I want the density of states near the Fermi level of W (bcc) to come to 1.203 states/eV per atom, within 0.020 states/eV per atom, and I search for the thickness of a film with (001) faces that achieves this with PBE calculations in the unnamed plane-wave code. For this exercise, runs are possible at 6.4, 11.1, 15.9 and 20.7 Å only.

At 15.9 Å, the first result is 0.772 states/eV per atom.

Too low, but from one point I do not know which way to move. A second run at 6.4 Å gives 1.195 states/eV per atom. Close enough: the search finishes here, after two runs in total.